## A search among crystals that contain iron for a given mean nearest-neighbour distance

Which of 11 crystals that contain iron has a mean nearest-neighbour distance of 2.427 Å, within 0.020 Å? The mean nearest-neighbour distance is calculated for one candidate at a time, with PBE in GPAW.

For each candidate, the known mean atomic mass is shown in the table.

\begin{tabular}{lr}
\hline
candidate & mean atomic mass (u) \\
\hline
CsFeNiAs2 (I-4m2) & 79.5 \\
FeGeH2 (Cmmm) & 32.6 \\
BaHfFe2Si2 (P4mm) & 80.6 \\
Mn3FeRu2As3 (Amm2) & 72.0 \\
FeNi2Pt (C2/m) & 92.1 \\
Fe2Ni (antifluorite) & 56.8 \\
Fe2P (antifluorite) & 47.6 \\
FeMoGe2 (P2\_1) & 74.3 \\
SrFeC2N (P4/mmm) & 36.3 \\
LuFe2Si2 (I4/mmm) & 68.6 \\
LaFePtSi2 (I-4m2) & 89.2 \\
\hline
\end{tabular}

Among crystals that contain iron, a higher mean atomic mass mostly goes with a larger mean nearest-neighbour distance. This follows from earlier results and guides the search.

1. The search begins with FeGeH2. Its mean nearest-neighbour distance is 1.904 Å.
2. Too low. A crystal with a higher mean atomic mass is next. CsFeNiAs2 has 79.5 u and gives 2.603 Å.
3. A straight line through the last two points suggests a mean atomic mass of about 67.7 u. The candidate left that comes nearest is LuFe2Si2, with 68.6 u. It gives 2.419 Å.

The target of 2.427 Å is met by LuFe2Si2, with 2.419 Å, after three runs.